Which of these 8 crystals of space group P3m1 that contain nitrogen has a density of 11.2 g/cm³, within 0.2 g/cm³? We calculate the density one candidate at a time, using PBE in Quantum ESPRESSO.

For every candidate, the mean atomic mass is known in advance. It is given below.

| candidate | mean atomic mass (u) |
|---|---|
| ZnIn6SiN8 | 55.9 |
| ScInAsN | 62.2 |
| AlGaBN3 | 24.9 |
| TiWN | 81.9 |
| W2MoN3 | 84.3 |
| In3BN4 | 51.4 |
| B3SbAsN | 40.5 |
| In3AsN2 | 74.6 |

Earlier results on crystals of space group P3m1 that contain nitrogen are used here. In that group, the density is mostly higher where the mean atomic mass is higher.

We start with B3SbAsN. Result: 5.2 g/cm³.

Below target. Next candidate: W2MoN3, whose mean atomic mass is higher at 84.3 u. Result: 11.8 g/cm³.

A linear estimate puts the target at about 80.3 u in mean atomic mass. The nearest candidate left is TiWN, with 81.9 u. Result: 11.1 g/cm³.

This crystal fits the target 11.2 g/cm³. The search ends here, after three runs.